The question is this. At what pressure does the lattice parameter a of Sr2ZrTiO6 (I4/m) reach 5.6247 Å, within 0.0040 Å? We answer it with r2SCAN+rVV10 calculations in the unnamed code. The available settings are 0, 2, 4, 6 and 8 GPa. No others can be run.

We start at 8 GPa. The result is 5.5350 Å. So far the value is too low. Since pressure usually shortens the lattice parameters, the search moves to 4 GPa. The result is 5.5780 Å.

A linear estimate from the last two points puts the target near -0.3 GPa. We run at 0 GPa, the closest setting on offer, and get 5.6249 Å. That lies within the tolerance. The search is complete after three runs.